Among 14 crystals of space group Cm, we search for one with an effective electron mass of 0.342 mₑ, within 0.010 mₑ. Candidates are calculated one at a time with r2SCAN in the unnamed code. The band gap of each candidate is known from earlier calculations:

| candidate | band gap (eV) |
|---|---|
| YGa3N4 | 1.716 |
| MgZn4S2O3 | 1.362 |
| SiGeSnN4 | 1.613 |
| Mg4Zn2Te3S3 | 1.707 |
| YAlGaN3 | 2.687 |
| Na4Mg4Sb3P | 0.962 |
| AlGaIn2Sb3As | 0.396 |
| Ga2In4As3P3 | 0.634 |
| Al2GaInN4 | 2.367 |
| Cu2HgSiSe3S | 0.366 |
| NbIn2SbO8 | 2.566 |
| Zn2CdTe2Se | 1.228 |
| MgZnO2 | 2.554 |
| Ga5BP6 | 1.464 |

The choice is guided by earlier results for crystals of space group Cm: where the band gap is larger, the effective electron mass is mostly larger as well.

1. The search begins with YGa3N4, at 0.178 mₑ.
2. The value is below the target. A candidate with a larger band gap, YAlGaN3 at 2.687 eV, gives 0.630 mₑ.
3. Linear estimation from the last two results suggests a band gap near 2.068 eV. Among the remaining crystals, Al2GaInN4 with 2.367 eV is closest and gives 0.220 mₑ.
4. A linear estimate from the last two results gives a band gap of about 2.462 eV. The closest remaining candidate, MgZnO2 at 2.554 eV, yields 0.299 mₑ.
5. Since the value falls short of the target, NbIn2SbO8 follows, with a larger band gap (2.566 eV) and a result of 0.382 mₑ.

The search closes without a hit. Its rule and the data so far call for a band gap in the range 2.554 eV to 2.566 eV to reach 0.342 mₑ. No untried candidate lies in that range. The best result, from five runs, was 0.382 mₑ for NbIn2SbO8.